Among 12 crystals that contain nitrogen, which one reaches a mean nearest-neighbour distance of 2.05 Å, within 0.02 Å? Candidates are calculated one by one with PBE+D3(BJ) in CP2K 2026.2. Each candidate's mean atomic mass is already available and listed here.

```
candidate	structure	mean atomic mass (u)
CdSiN2	P-6m2	42.1
LiSnNO	Pca2_1	38.9
AlN	NiAs type	20.5
AlBN2	P-4m2	16.5
Ga2PN	Cm	46.1
GaSbAsN	Pmm2	70.1
B4PN3	Pmm2	14.5
Al2PN	R3m	24.7
Ga6PN5	P3m1	43.3
Ga4PN3	P-43m	44.0
MgSiN2	Pna2_1	20.1
AlBN2	P-6m2	16.5
```

To pick the next candidate, it helps that earlier results for crystals that contain nitrogen show the mean nearest-neighbour distance mostly rising with the mean atomic mass: a higher mean atomic mass tends to mean a larger mean nearest-neighbour distance.

The first candidate is MgSiN2, and its mean nearest-neighbour distance comes out as 1.83 Å.

With the last result too low, CdSiN2 follows (mean atomic mass 42.1 u, which is higher), and it gives 1.96 Å.

To bring the value up, Ga2PN is next, as its mean atomic mass is higher (46.1 u). The result is 2.09 Å.

A straight line through the last two results puts the target at a mean atomic mass of about 44.9 u. Of those left, Ga4PN3 comes nearest (44.0 u), and it gives 2.05 Å.

With that, the search is over, since this crystal meets the target within tolerance.